The biaxial strain in the (0001) plane required for a given volume per atom of WSe2 (P6_3/mmc)

For WSe2 (P6_3/mmc), the biaxial strain in the (0001) plane is sought at which the volume per atom equals 19.522 Å³, within 0.030 Å³. Calculations with PBE+D3(BJ), carried out in the unnamed plane-wave code, provide the answer. The available settings are restricted to -1, -0.5, 0, +0.5 and +1 %, and no intermediate values can be computed.

The initial run is made at +1 %. It gives 20.169 Å³.

At this stage the result is too high. It is known that stretching a crystal usually gives it more volume, and the search therefore moves to 0 %, where the value is 19.846 Å³.

Drawing a straight line through the two most recent results, one expects the target at roughly -1.00 %. At -1 %, the nearest setting to this, the value is 19.527 Å³.

The result is thus close enough to the target, and the search is complete after three runs.